## In search of the right thickness of a film with (100) faces: the density of states near the Fermi level of WMoSi2Ge2 (C2/m)

At which thickness of a film with (100) faces does the density of states near the Fermi level of WMoSi2Ge2 (C2/m) reach 0.52 states/eV per atom, within 0.03 states/eV per atom? Calculations with optB86b-vdW in VASP 6.6.1 are used to answer this question. The atomic positions and cell shapes come from a prior relaxation at the PBEsol level. Within this study, a crystal can be computed at 4, 8, 12 and 16 Å only.

An initial run is made at 4 Å, and it gives 1.04 states/eV per atom. Since the first run already used an extreme setting and its result came out too high, there was no choice about the direction of the next step. That step was 8 Å, with a result of 0.63 states/eV per atom.

The last step went the right way but not far enough, so the next run is at 12 Å, further on. It gives 0.54 states/eV per atom. The result falls within the tolerance, which concludes the search.